Picking one of the crystals that contain calcium by its effective electron mass

Our question: which of 10 crystals that contain calcium has an effective electron mass of 0.68 mₑ, within 0.01 mₑ? We calculate the effective electron mass for one candidate at a time, with PBE+D3(BJ) in VASP.

Earlier calculations give the band gap of each candidate. They are listed below.

| candidate | structure | band gap (eV) |
|---|---|---|
| CaCdCl4 | C2/m | 3.8 |
| CaMgH4O4 | C2/m | 4.1 |
| CaCdBr4 | P2/m | 3.0 |
| CaZnO2 | I4_1/amd | 2.4 |
| Ca2CdSnCl8 | P4mm | 1.9 |
| K2CaH2Cl2 | P4/mmm | 3.5 |
| CaHgCl4 | P-4m2 | 1.4 |
| CaF2 | fluorite | 7.2 |
| CsCaBr3 | P6_3/mmc | 4.2 |
| Ca2H2BrCl | P4mm | 4.0 |

For crystals that contain calcium, past results show a trend. When the band gap is larger, the effective electron mass is mostly larger as well. We let this guide the search.

1. We begin with Ca2CdSnCl8. Its calculated effective electron mass is 0.45 mₑ.
2. With the result below the target, the search moved to CsCaBr3, whose band gap is larger at 4.2 eV, and obtained 0.68 mₑ.

The search ends here. CsCaBr3 comes out at 0.68 mₑ, which meets the target of 0.68 mₑ.